Which of the crystals of four elements has the wanted maximum zone-centre phonon frequency without LO shift

The question is which of 10 crystals of four elements has a maximum zone-centre phonon frequency without LO shift of 414 cm⁻¹, within 20 cm⁻¹. The maximum zone-centre phonon frequency without LO shift is calculated for one candidate at a time, with PET-MAD-S 1.6 in UPET. For each candidate, earlier calculations provide the mean nearest-neighbour distance. The table collects these values.

```
candidate    structure  mean nearest-neighbour distance (Å)
Ti4PdPt3Ge4      P-43m                               2.5661
AlAgTe2O8         P2/c                               1.9106
ScGaInN3          I4mm                               2.1096
Pt2Te2SeS           Pm                               2.5508
TiWCO              R3m                               2.0854
LiTaAlP3          Ama2                               2.3933
Al3B2As3P2         R3m                               2.1970
CsNaGeH6         F-43m                               1.9271
CaAg4SbP           R3m                               2.7608
YZnAgP2           P3m1                               2.5776
```

Within crystals of four elements, crystals with a larger mean nearest-neighbour distance mostly show a lower maximum zone-centre phonon frequency without LO shift. This comes from earlier results. It guides which candidate we try.

The first candidate is CsNaGeH6. Its maximum zone-centre phonon frequency without LO shift comes out at 1721 cm⁻¹. The value lies above the target. So the next candidate should have a larger mean nearest-neighbour distance. We take CaAg4SbP, whose mean nearest-neighbour distance is 2.7608 Å. The result is 216 cm⁻¹. By a straight line through the last two results, the target lies near a mean nearest-neighbour distance of 2.6511 Å. We take YZnAgP2, whose mean nearest-neighbour distance of 2.5776 Å is closest among those left. It gives 306 cm⁻¹. A straight line through the last two results puts the target at a mean nearest-neighbour distance of about 2.3578 Å. Among the remaining candidates, LiTaAlP3 comes nearest, at 2.3933 Å. It gives 423 cm⁻¹. This value is close enough to 414 cm⁻¹. The search is complete after four runs.